Matching a required volume per atom within crystals of space group R-3m that contain oxygen

I want to find which of the 8 crystals of space group R-3m that contain oxygen reaches a volume per atom of 11.7 Å³, within 0.2 Å³. To answer this I calculate one candidate at a time with WC in SIESTA.

The mean atomic mass of each candidate is known in advance, as listed here.

| candidate | mean atomic mass (u) |
|---|---|
| Au2IO3 | 95 |
| GaAgO2 | 52 |
| Au2O3F | 77 |
| LiAlO2 | 16 |
| Mn4ZnO8 | 32 |
| BaMn4O8 | 37 |
| Au2BrO3 | 87 |
| Au2ClO3 | 80 |

I picked the candidate using earlier results for crystals of space group R-3m that contain oxygen, where the volume per atom is mostly larger when the mean atomic mass is higher.

1. I began with Au2O3F. Its volume per atom comes out as 15.9 Å³.
2. That is too high, so the next candidate should have a lower mean atomic mass. I chose Mn4ZnO8, whose mean atomic mass is 32 u. It gives 10.6 Å³.
3. The straight line through the last two results meets the target near a mean atomic mass of 41 u, so I ran BaMn4O8, whose mean atomic mass of 37 u is the closest left. It gives 13.2 Å³.

Search status: ended without a candidate. The guiding rule, applied to the results so far, places the wanted mean atomic mass between 32 u and 37 u. None of the candidates I have not yet tried lies in that window. For reference, the closest value I obtained was 10.6 Å³, for Mn4ZnO8.